### Finding the biaxial strain in the (001) plane that gives WO3 (P2_1/c) its wanted density

For WO3 (P2_1/c), we search for the biaxial strain in the (001) plane that yields a density of 7.000 g/cm³ within 0.020 g/cm³, running PBEsol calculations in VASP 6.6.1. Runs are available at -2, -1, 0, +1 and +2 % and at no other settings.

Starting at +1 %, we find 6.912 g/cm³. The current result is too low, and stretching a crystal usually lowers its density. The next run therefore uses 0 % and yields 7.001 g/cm³. With this result inside the tolerance, the search concludes. From an interpolation between the runs, exactly 7.000 g/cm³ falls at about +0.01 %.